We want a crystal with a band gap of 1.1 eV, to within 0.1 eV, from a list of 8 crystals that contain manganese. The calculations, with LDA+U in VASP 6.6.1, go one candidate at a time. The atomic positions and cell shapes come from an earlier relaxation with PBE, a different method from the one used for the values themselves.

Each candidate comes with a known mean atomic mass, as listed here.

| candidate | structure | mean atomic mass (u) |
|---|---|---|
| MnSO4 | Cmcm | 25.2 |
| Nd2MnO4 | I4/mmm | 58.2 |
| Li2MgMn3O8 | R-3m | 23.6 |
| MnFeS2O8 | Amm2 | 25.2 |
| MgMn3Cu2O8 | R-3m | 31.7 |
| MnFeS2O8 | C2/m | 25.2 |
| MnCd4Te5 | Imm2 | 114.3 |
| Na2MgMn3O8 | R-3m | 25.9 |

In earlier results for crystals that contain manganese, the mean atomic mass and the band gap have mostly moved in opposite directions, so that a higher mean atomic mass meant a smaller band gap. The search follows this trend.

For Li2MgMn3O8, tried first, the band gap is 1.5 eV.

The last result lies above the target, which calls for a higher mean atomic mass. The candidate MgMn3Cu2O8, at 31.7 u, yields 0.2 eV.

A linear estimate from the two latest results suggests a mean atomic mass of roughly 26.1 u. Among those not yet tried, Na2MgMn3O8 is nearest, with 25.9 u. Its result is 1.2 eV.

This result is within the tolerance, and so this crystal is the answer to the search.